The aim was a density of 9.984 g/cm³ for CuAu2Ge3 (P-3m1), with a tolerance of 0.010 g/cm³, reached by varying the biaxial strain in the (0001) plane. All runs were done in MACE 0.3.16 at the MACE-MPA-0 level. Runs were available for -0.75, 0, +0.75 and +1.5 %, and only for these.

The run at 0 % came first and yielded 9.911 g/cm³. -0.75 % was run next and gave 9.986 g/cm³. It lay on the side indicated by physics, since stretching a crystal usually lowers its density and the value so far had been too low. Since this met the target within the tolerance, the search was complete after two runs.